For GaAs (zinc blende), the minimum direct gap depends on pressure. The aim is a value of 1.12 eV, within 0.04 eV. The calculations are done with r2SCAN in VASP 6.6.1. The settings at which a calculation may be performed are restricted to 0, 2, 4, 6 and 8 GPa.

At 0 GPa, the first run yields 0.94 eV. The first value was too low. It came from a setting at the end of the range. Every other setting lies on the same side. We try 2 GPa and get 1.15 eV. The value is close enough to the target. No further runs are needed.